Progress on a search of bromine-doped crystals by substitution energy

This search covers 13 bromine-doped crystals. The aim is a substitution energy of −1.2 eV, with a tolerance of 0.1 eV, and the substitution energy is computed with PET-OMAD-S in UPET 0.3.1 for one candidate at a time.

The table below lists the distance to the site's neighbours of each candidate, taken from earlier calculations.

\begin{tabular}{lrrr}
\hline
candidate & crystal structure & defect & mean distance to neighbours (Å) \\
\hline
BaScCuSe3 & Cmcm & Br-doped, cell of 36 atoms & 2.78 \\
Zn5CdS6 & P3m1 & Br-doped, cell of 36 atoms & 2.72 \\
ZnGeSeC & R3m & Br-doped, cell of 28 atoms & 2.55 \\
Cu3AsS4 & Pmn2\_1 & Br-doped, cell of 32 atoms & 2.59 \\
ZnS & zinc blende & Br-doped, cell of 32 atoms & 2.61 \\
WS2 & – & Br-doped, sheet, cell of 36 atoms & 2.59 \\
Cd3TeSe2 & P-3m1 & Br-doped, cell of 24 atoms & 3.01 \\
CdZnS2 & P3m1 & Br-doped, cell of 36 atoms & 2.74 \\
Li2Cu2TeSe & P4mm & Br-doped, cell of 24 atoms & 2.89 \\
PtTe2 & CdI2 type & Br-doped, cell of 27 atoms & 2.78 \\
V5S4 & I4/m & Br-doped, cell of 27 atoms & 2.54 \\
Nb2PC & P6\_3/mmc & Br-doped, cell of 32 atoms & 2.69 \\
LaMo6S8 & R-3 & Br-doped, cell of 30 atoms & 2.65 \\
\hline
\end{tabular}

A useful guide comes from earlier results for bromine-doped crystals: where the distance to the site's neighbours is larger, the substitution energy is mostly lower. We started with Br-doped V5S4, which gives 2.2 eV. The result is above the target, which points to a crystal with a larger distance to the site's neighbours. Next is Br-doped Li2Cu2TeSe (2.89 Å), giving 0.0 eV. Since the value is too high, we picked Br-doped Cd3TeSe2, which has a larger distance to the site's neighbours of 3.01 Å. The result is −1.2 eV. That matches the target of −1.2 eV within the tolerance, and the search ends after three runs.